This section looks for the biaxial strain in the (001) plane at which Fe4Co3Rh (P4/mmm) has a maximum atomic spin moment of 2.69 μB. A deviation of 0.01 μB is allowed. The calculations use LDA in VASP 6.6.1. The atomic positions and cells were relaxed with PBEsol beforehand. The set of possible settings is -3.6, -2.4, -1.2 and 0 %, and no others can be run.

At -2.4 %, the first run gives 2.67 μB. This is too low. One result is not enough to tell which way to change the setting. I therefore tried 0 %, which gives 2.71 μB. I drew a straight line through the last two results. It meets the target at about -1.2 %. The nearest setting is -1.2 %, which gives 2.69 μB. This is within the tolerance. The search is complete.